The 10 candidates are crystals that contain boron, and the aim is an effective hole mass of 1.3 mₑ within 0.1 mₑ. Calculations use PBEsol in VASP, one candidate per run.

Known band gap of the candidates, from previous calculations:

```json
[
  {"candidate": "BaGaBO3F2 (P6_3/m)", "band gap (eV)": 5.21},
  {"candidate": "Al3InB2N6 (P1)", "band gap (eV)": 3.14},
  {"candidate": "TaBO4 (I4_1/amd)", "band gap (eV)": 3.55},
  {"candidate": "Cu2B2SeS3 (C2)", "band gap (eV)": 1.47},
  {"candidate": "B4SbP3 (P-43m)", "band gap (eV)": 0.80},
  {"candidate": "ScAlB2N4 (P-42m)", "band gap (eV)": 2.02},
  {"candidate": "SiPbB2O6 (R-3)", "band gap (eV)": 4.46},
  {"candidate": "AlGa2BN4 (Amm2)", "band gap (eV)": 2.47},
  {"candidate": "Al6GaBN8 (F-43m)", "band gap (eV)": 3.09},
  {"candidate": "Al5BAs6 (Pmm2)", "band gap (eV)": 0.81}
]
```

The choice was guided by earlier results for crystals that contain boron: where the band gap is larger, the effective hole mass is mostly larger as well.

BaGaBO3F2 is calculated first. Its effective hole mass comes out as 2.7 mₑ. The result is too high, so a crystal with a smaller band gap is taken next: AlGa2BN4, with 2.47 eV. It gives 0.5 mₑ. Linear estimate: a band gap of about 3.47 eV. Nearest remaining candidate: TaBO4, at 3.55 eV. Result: 1.9 mₑ. A linear estimate from the last two results places the target near a band gap of 3.09 eV. The closest remaining candidate, Al6GaBN8 at 3.09 eV, gives 0.6 mₑ. A straight line through the last two results puts the target at a band gap of about 3.34 eV. Of those left, Al3InB2N6 comes nearest (3.14 eV) and gives 0.9 mₑ. The search ends without a match. From the results so far and the rule of the search, the wanted crystal should have a band gap between 3.14 eV and 3.55 eV, but none of the untried candidates falls in that range. The closest result was that of Al3InB2N6, at 0.9 mₑ.